This section locates, by LDA calculations in the unnamed plane-wave code, the strain along [110] under uniaxial stress for which the volume per atom of Na2TaNbO6 (P4/mmm) equals 12.11 Å³ within 0.01 Å³. Calculations are available only at 0, +1.2, +2.4 and +3.6 %.

Starting at 0 %, we obtain 12.00 Å³. It is known that stretching a crystal usually gives it more volume. As the result was too low, the search moved to +1.2 % and obtained 12.05 Å³.

A straight line through the last two runs reaches the target at about +2.6 %. The nearest available setting, +2.4 %, gives 12.11 Å³. This result lies within the tolerance, which ends the search after three runs.

In order of execution, the runs are as follows.

\begin{tabular}{lr}
\hline
strain (\%) & volume per atom (Å³) \\
\hline
0 & 12.00 \\
1.2 & 12.05 \\
2.4 & 12.11 \\
\hline
\end{tabular}